Our aim was to tune the pressure until the lattice parameter a of SrPbP (P-6m2) came within 0.0070 Å of 4.8121 Å. All runs were done in SIESTA with PBE. Our choice was restricted to the settings we could actually run, which were 0, 2, 4 and 6 GPa.

At 0 GPa, the result is 4.9103 Å. Since pressure usually shortens the lattice parameters and our value was too high, it made sense to try 4 GPa next. That run gave 4.8132 Å. This meets the target of 4.8121 Å within the tolerance, which ends the search.